This search looks for the share of As replaced by Sb that brings the density of Al3GaAs3P (Pm) to 4.15 g/cm³ within 0.02 g/cm³. All runs use PBEsol in CP2K 2026.2. Runs are possible only at the following settings: 0, 33.3, 66.7 and 100 %.

The search begins at 33.3 %, which gives 3.90 g/cm³.

Since the value is too low and a single run gives no direction, 0 % is tried next, with a result of 3.72 g/cm³.

From the last two runs, a straight line puts the target at about 80 %. Closest to that is 66.7 %, with a result of 4.04 g/cm³.

A straight line through the last two runs reaches the target at about 90 %. The nearest available setting is 100 %, which gives 4.16 g/cm³.

That is close enough to 4.15 g/cm³, and the search stops after four runs.